To find a crystal among 14 crystals of space group P3m1 that contain phosphorus with a lattice parameter a of 3.652 Å, within 0.040 Å, the candidates were calculated one by one with MACE-MPA-0, using MACE 0.3.16. The search made use of the mean atomic mass, known for every candidate, as listed in the following table.

```
candidate   mean atomic mass (u)
Al3GaPN3                   27.96
Al6As5P                    47.29
MnWAsP                     86.17
AlInAsP                    61.92
Ga2BP3                     40.53
AlGaBP3                    33.41
Ga6Sb2P3N                  64.07
K2Pb2SbP                  107.55
Al3AsP2                    36.30
AlInBiP                    95.44
AlInSbP                    73.63
Al2GaP3                    36.10
AlB2AsP2                   30.91
GaIn3As2P2                 78.25
```

For crystals of space group P3m1 that contain phosphorus, a higher mean atomic mass had mostly coincided with a larger lattice parameter a in earlier results, so candidates were selected with this in mind. For the first candidate, Ga6Sb2P3N, the calculation gave a lattice parameter a of 3.936 Å. The result was too high. A candidate with a lower mean atomic mass was therefore chosen, Al6As5P at 47.29 u, and it gave 4.012 Å. The calculation for Al6As5P did not follow the rule of thumb and led away from the target, so the mean atomic mass was not the only factor. Further candidates were then tried. Since the result was too high, the next candidate was chosen with a lower mean atomic mass. This was Al3GaPN3 (27.96 u), which gave 3.253 Å. A linear estimate from the last two results put the target near a mean atomic mass of 38.12 u. The closest remaining candidate was Al3AsP2 (36.30 u), which gave 3.928 Å. The last two results, joined by a straight line, pointed to a mean atomic mass of about 32.89 u. The nearest remaining candidate, AlGaBP3 with 33.41 u, gave 3.679 Å. This was the crystal that had been sought, and the search ended there.